This section records a search among 11 crystals that contain nickel for one with a volume per atom of 13.8 Å³, within 0.3 Å³. Each candidate was calculated in turn with r2SCAN in VASP 6.6.1.

The mean atomic mass of each candidate is already known and is listed below.

| candidate | mean atomic mass (u) |
|---|---|
| La7Ni3 (P6_3mc) | 114.84 |
| CoNiRuSi6 (Imm2) | 43.02 |
| CaLaNi2S6 (Fm-3m) | 48.87 |
| ZrNi2 (cubic Laves) | 69.54 |
| AlNi (P4/mmm) | 42.84 |
| NiPt6IrSi8 (Cm) | 102.88 |
| ScNiSb (half-Heusler) | 75.14 |
| CoNiRu2Si4 (Cmmm) | 54.01 |
| Ni3IrSiGe3 (Pm) | 76.78 |
| Co4Ni5Mo3 (P4/mmm) | 68.09 |
| ZrNiPt2Ge4 (Pm) | 103.82 |

Among crystals that contain nickel, earlier results show that those with a higher mean atomic mass mostly have a larger volume per atom. I used this to guide the choice. My first calculation was for ZrNiPt2Ge4. The result is 17.0 Å³. The result lies above the target, so the next candidate was Ni3IrSiGe3, with a lower mean atomic mass of 76.78 u. Its result is 13.6 Å³. This crystal meets the target of 13.8 Å³, and I ended the search here.